Which of 9 sheets that contain oxygen has an electron affinity of 3.01 eV, within 0.20 eV? The electron affinity is calculated with HSE06@PBE in GPAW for one candidate at a time. All structures used here had first been relaxed with PBE+D3(BJ). For each candidate the band gap is already known from earlier work of this kind and appears in the table that follows.

```
candidate,form,band gap (eV)
SnPbO2,2 layers,2.444
Mg4H2O5,single layer,4.158
H3OF,2 layers,9.125
AlClO,2 layers,7.328
InBrO,2 layers,3.272
SnO2,single layer,4.171
In2Cd2O5,single layer,1.915
ZrHfO4,single layer,6.430
TeO2,2 layers,3.397
```

Since earlier results for sheets that contain oxygen mostly pair a larger band gap with a smaller electron affinity, the candidates are chosen accordingly.

In2Cd2O5 is taken first, with a result of 6.96 eV. To bring the value down, a crystal with a larger band gap is needed. AlClO, with 7.328 eV, gives 1.57 eV. The last two results, joined by a straight line, point to a band gap of about 5.882 eV. The next candidate is ZrHfO4, whose band gap of 6.430 eV comes closest, and it gives 2.63 eV. The value falls short of the target, so the search moves to a smaller band gap, taking SnO2 (4.171 eV). Its result is 5.53 eV. After four runs, the search closes without a crystal of the required kind. The rule applied throughout, together with the values obtained, points to a band gap between 4.171 eV and 6.430 eV, yet no remaining candidate lies in that range. Of the computed crystals, ZrHfO4 comes nearest, with 2.63 eV.